Using PySCF with RPBE, we search for the biaxial strain in its plane that brings the band gap of PbSnS2 (single layer) to 1.44 eV within 0.01 eV. The calculations use structures previously relaxed with PBE. Calculations are available only at -0.75, 0, +0.75 and +1.5 %.

At +0.75 %, the result is 1.57 eV.

Since the result is too high and a single run fixes no direction, -0.75 % is tried next and gives 1.44 eV.

This is within tolerance, and the search ends.